**MnSe (NiAs type): adjusting pressure to reach a chosen maximum atomic spin moment**

This section searches for the pressure that brings the maximum atomic spin moment of MnSe (NiAs type) to 1.946 μB, within 0.080 μB. All runs use PBEsol in VASP 6.6.1. Only the settings 0, 4, 8 and 16 GPa are open to us for calculations.

The first run, at 0 GPa, gives 3.610 μB. I start at one end of the range, and the result is too high. This leaves settings on one side only. With 8 GPa, the value becomes 2.877 μB.

We fit a straight line to the last two runs and find the target at roughly 18.2 GPa. Running at 16 GPa, the nearest available setting, gives 1.966 μB. This lies within the tolerance of the target, so the search ends after three runs.